# Search among crystals of space group I-42m for a specified value of the longitudinal speed of sound

Which of 11 crystals of space group I-42m has a longitudinal speed of sound of 3.5 km/s, to within 0.2 km/s, is determined by calculating one candidate after another with PBE in the unnamed code. For all candidates, the mean atomic mass is available beforehand. The values are listed below.

```json
[
  {"candidate": "MgBe3O4", "mean atomic mass (u)": 14},
  {"candidate": "CaBe3O4", "mean atomic mass (u)": 16},
  {"candidate": "CdAg2GeSe4", "mean atomic mass (u)": 90},
  {"candidate": "Be3HgO4", "mean atomic mass (u)": 36},
  {"candidate": "ZnBe3O4", "mean atomic mass (u)": 20},
  {"candidate": "Li2CdGeSe4", "mean atomic mass (u)": 64},
  {"candidate": "Zr2GeSnO8", "mean atomic mass (u)": 42},
  {"candidate": "Na3BiO4", "mean atomic mass (u)": 43},
  {"candidate": "Be3CdO4", "mean atomic mass (u)": 25},
  {"candidate": "GaCd2CuS4", "mean atomic mass (u)": 61},
  {"candidate": "Be3CoO4", "mean atomic mass (u)": 19}
]
```

Candidates were chosen with reference to earlier results for crystals of space group I-42m, which show that a higher mean atomic mass mostly goes with a lower longitudinal speed of sound.

1. The search is started with ZnBe3O4, which gives 9.1 km/s.
2. A crystal with a higher mean atomic mass is required because the result lies above the target. Li2CdGeSe4, with a mean atomic mass of 64 u, is calculated next and gives 3.5 km/s.

This is within the tolerance of the target, 3.5 km/s, and this crystal is therefore identified as the one sought. The search ended after two runs.